Target formation energy: a search among crystals of space group Fd-3m

Candidates: 9 crystals of space group Fd-3m. Wanted: a formation energy of −0.66 eV/atom, tolerance 0.10 eV/atom. The formation energy is computed candidate by candidate with PBEsol in VASP 6.6.1.

The mean nearest-neighbour distance of each candidate is known from earlier calculations. The table below lists them.

<table>
<tr><th>candidate</th><th>mean nearest-neighbour distance (Å)</th></tr>
<tr><td>CsAlS2</td><td>2.69</td></tr>
<tr><td>RbOs2S6</td><td>2.45</td></tr>
<tr><td>Nd2Zr2O7</td><td>2.14</td></tr>
<tr><td>Al2Si2O7</td><td>1.81</td></tr>
<tr><td>RbOs2Se6</td><td>2.58</td></tr>
<tr><td>TiTe2</td><td>2.75</td></tr>
<tr><td>Lu2Si2O7</td><td>1.88</td></tr>
<tr><td>RbOs2O6</td><td>2.05</td></tr>
<tr><td>Sc2Hf2O7</td><td>2.08</td></tr>
</table>

Known trend for crystals of space group Fd-3m: mean nearest-neighbour distance and formation energy mostly rise together. The choice of candidates follows this.

The search starts with Nd2Zr2O7, which gives −3.54 eV/atom. Too low. So the next pick has a larger mean nearest-neighbour distance. TiTe2, with 2.75 Å, gives −0.66 eV/atom. This is the crystal that was looked for. The search ends here.